# Tuning the minimum optical phonon frequency of ZrHfN2 (P-6m2) through the biaxial strain in the (0001) plane

For ZrHfN2 (P-6m2), the biaxial strain in the (0001) plane is varied until the minimum optical phonon frequency reaches 167.1 cm⁻¹ within 1.0 cm⁻¹. Each run is a PET-MAD-S 1.6 calculation in UPET 0.3.1. Results are available for -3.6, -2.4, -1.2 and 0 %, and nowhere in between.

A first calculation at 0 % yields 154.6 cm⁻¹.

A first run at the edge of the range gave a value that was too low. Because settings remain on one side only, -2.4 % is tried next. It gives 167.2 cm⁻¹. With the target of 167.1 cm⁻¹ met within the tolerance, the search ends.